We look for a crystal with a minimum direct gap of 1.730 eV, give or take 0.060 eV, among 10 crystals of three elements. The minimum direct gap is computed for one candidate after another, with LDA in CP2K 2026.2. All calculations start from structures relaxed with rev-vdW-DF2.

For every candidate, the mean atomic mass is known in advance. Here they are:

```
candidate  structure  mean atomic mass (u)
MoSeS          P-6m2                  69.0
GeSnO2            Cm                  55.8
GeSnO2        P4/nmm                  55.8
GePbO2        P4/nmm                  78.0
CdSnO2          Aem2                  65.8
AlB3N4          Pmm2                  14.4
Sn2SeS        Pmn2_1                  87.1
MgSn3O4         I4mm                  55.6
Sn4SeS3           Pm                  81.2
Mg3GeO4           Cm                  26.2
```

For crystals of three elements, earlier calculations suggest that the mean atomic mass and the minimum direct gap tend to move in opposite directions: a higher mean atomic mass mostly means a smaller minimum direct gap. That guides which candidate to try.

To start, we calculate Sn4SeS3 and get 0.788 eV. That is too low, so a crystal with a lower mean atomic mass is next: MgSn3O4, whose mean atomic mass is 55.6 u. It gives 1.692 eV. With that, the crystal we were after is found, after two runs.